For Co3PtSiS2 (R-3m), we searched for the pressure yielding a maximum atomic spin moment of 0.604 μB within 0.020 μB, with each run calculated at the RPBE level in GPAW. The crystal structures used in these calculations had previously been relaxed at the PBEsol level. Runs can be carried out only at 0, 5, 10, 15 and 20 GPa, with no intermediate settings.

The first run, at 0 GPa, gives 0.683 μB. With the first run placed at one end of the range of settings and its result too high, all remaining candidates lie on a single side. Among them, 5 GPa comes next, and it gives 0.592 μB. With this result inside the tolerance, the search stops, having taken two runs in total.